At which biaxial strain in the (0001) plane does the in-plane stress of Ru (hcp) reach 5.39 GPa, within 0.50 GPa? I answered this with CHGNet 0.3.0 calculations in the chgnet package. I have -1.6, -0.8, +0.8 and +1.6 % to choose from when setting up runs, and nothing in between.

I started at -0.8 %, which gives -2.42 GPa.

The result so far is too low. Since more stretching needs more tensile stress, I moved to +1.6 %, which gives 5.28 GPa.

This meets the target of 5.39 GPa within the tolerance, and I stopped after two runs.